Runs with r2SCAN+D3(BJ) in GPAW are used to find a crystal with a volume per atom of 20.87 Å³, within 0.70 Å³. There are 10 crystals that contain zinc to choose from, and they are calculated one at a time. The following table gives the mean atomic mass of each candidate, known beforehand.

| candidate | mean atomic mass (u) |
|---|---|
| ZnTe (wurtzite) | 96 |
| MgZn2S3 (P3m1) | 42 |
| ZnCdB4H16 (Cmm2) | 11 |
| Zn2SeS (P-4m2) | 60 |
| ZnCdSeS (P3m1) | 72 |
| ZnSnTeSe (P-6m2) | 98 |
| ZnS (zinc blende) | 49 |
| ZnO (rock salt) | 41 |
| Zn2PH (P-6m2) | 41 |
| Zn4TeSe3 (Amm2) | 78 |

The choice of candidates is guided by earlier results. For crystals that contain zinc, those with a higher mean atomic mass mostly have a larger volume per atom.

Candidate 1 is ZnO, with a volume per atom of 9.61 Å³. The target is higher than this. A higher mean atomic mass is needed. Zn4TeSe3, with 78 u, yields 23.55 Å³. The straight line through the last two results points to a mean atomic mass of about 71 u. The next candidate is ZnCdSeS, at 72 u. Its value is 23.48 Å³. This result is too high. A crystal with a lower mean atomic mass is therefore next. This is Zn2SeS, with a mean atomic mass of 60 u. It gives 20.65 Å³. The target of 20.87 Å³ is reached within the tolerance. This crystal is the answer, found after four runs.